Here I looked for the pressure that gives PrO2 (fluorite) a mean nearest-neighbour distance of 2.2886 Å, allowing a deviation of 0.0020 Å. All runs used PBEsol in the unnamed code. Since the calculations can only be done at 0, 4, 8 and 12 GPa, the question really comes down to which of these settings gets closest.

The first run, at 0 GPa, gives 2.3187 Å. The current result is too high, and pressure usually brings the atoms closer together. Putting those two together, the next setting to try was 4 GPa. It gave 2.3030 Å. If the value changed linearly, the target would be reached near 7.7 GPa. So the next run is at 8 GPa, the nearest setting available, giving 2.2886 Å. That is within the tolerance, so the search stops here.

Here are the same runs again as a table, in the order they were done.

| pressure (GPa) | mean nearest-neighbour distance (Å) |
|---|---|
| 0 | 2.3187 |
| 4 | 2.3030 |
| 8 | 2.2886 |